Which thickness of a hydrogen-capped film with (11-20) faces gives SiGe (P-3m1) a minimum direct gap of 2.1 eV, within 0.1 eV? To find out, we ran LDA calculations in VASP at several settings. The geometries were taken from an earlier relaxation with PBE. The calculations are restricted to the following settings: 5.9, 7.9, 9.9 and 11.9 Å.

The initial setting is 11.9 Å, and it gives 0.9 eV.
The starting setting was at one end of the range, and the value it produced is too low. This leaves only settings on one side to try. We therefore continue with 9.9 Å, which yields 1.2 eV.
The last step went the right way but not far enough, so the next run is at 7.9 Å, further on. It gives 1.6 eV.
The direction was right and the step too short. A run further on, at 5.9 Å, gives 2.1 eV.
This is within the tolerance, and the search ends with four runs in total.